The biaxial strain in the (11-20) plane at which the volume per atom of Nb3Ga2W3 (R32) comes to 16.206 Å³, within 0.010 Å³, is sought. Calculations were performed with PBEsol in CP2K. No settings other than 0, +0.5, +1 and +1.5 % were considered in the calculations.

The value obtained in the first run, at +1 %, is 16.115 Å³. The next run used +1.5 %, which gave 16.200 Å³. This setting was chosen on the side indicated by physics, since stretching a crystal usually gives it more volume and the preceding value was too low. The search ends at +1.5 %, where 16.200 Å³ meets the target. Two runs were needed.